### Matching a band gap specification within crystals of three elements

To find which of 13 crystals of three elements reaches a band gap of 3.27 eV (within 0.20 eV), candidates were run one by one with LDA+U in SIESTA. Before these calculations, all structures were relaxed using PBEsol. Listed below is the mean atomic mass of each candidate, known in advance.

| candidate | structure | mean atomic mass (u) |
|---|---|---|
| KNbO3 | R3m | 36.0 |
| NbCuO3 | R3c | 40.9 |
| ZrSiO4 | P2/c | 30.6 |
| NaMnF3 | cubic perovskite | 27.0 |
| K2NiF4 | I4/mmm | 30.4 |
| TaSbO5 | I4mm | 54.7 |
| TaNbO5 | I4mm | 50.6 |
| Cu4SO | P-43m | 50.4 |
| SiC2O6 | C222 | 16.5 |
| Ni3P2O8 | P2_1/c | 28.2 |
| Hf3SnO8 | Amm2 | 65.2 |
| MgSiO3 | R32 | 20.1 |
| Ca3VSe4 | Pm-3m | 60.9 |

For crystals of three elements, earlier results link a higher mean atomic mass to a smaller band gap in most cases. The choice of candidates follows that trend.

A first calculation for K2NiF4 returns 4.36 eV.

That is too high, so a crystal with a higher mean atomic mass is next: NbCuO3, with a mean atomic mass of 40.9 u. It gives 0.93 eV.

Drawing a straight line through the last two points places the target near a mean atomic mass of 33.7 u. KNbO3 (36.0 u) is nearest among those left and gives 2.01 eV.

Linear estimate from the last two results: a mean atomic mass of about 30.3 u. The closest candidate left is ZrSiO4, at 30.6 u, which yields 3.28 eV.

That matches the target of 3.27 eV, and the search ends after four runs.